Search for a specified density among crystals of space group F-43m

Calculations with PBEsol in VASP 6.6.1 are used to search 12 crystals of space group F-43m for a density of 5.3 g/cm³, within 0.2 g/cm³. One candidate is calculated at a time. Known values of the mean atomic mass for the candidates are as follows.

| candidate | mean atomic mass (u) |
|---|---|
| CaTaFe4 | 74.1 |
| LiAgPtSn | 107.2 |
| FeCoRuSi | 61.0 |
| TiTaAlW | 109.9 |
| LaGdNi4 | 88.5 |
| KBaTiNbO6 | 41.3 |
| LiInPtPb | 131.0 |
| LiYCu4 | 58.3 |
| BaSrNiAsO6 | 45.5 |
| HfTeS | 112.7 |
| ZnCr4CoO8 | 32.9 |
| LiMgAuSn | 86.7 |

Previous results for crystals of space group F-43m suggest that a higher mean atomic mass is mostly accompanied by a higher density. The next candidate is chosen on this basis. The first candidate is FeCoRuSi, whose density comes out as 8.7 g/cm³. Since the result exceeds the target, the next candidate should have a lower mean atomic mass. This is ZnCr4CoO8 (32.9 u), which gives 5.3 g/cm³. This crystal meets the target of 5.3 g/cm³ within the tolerance and is the one sought.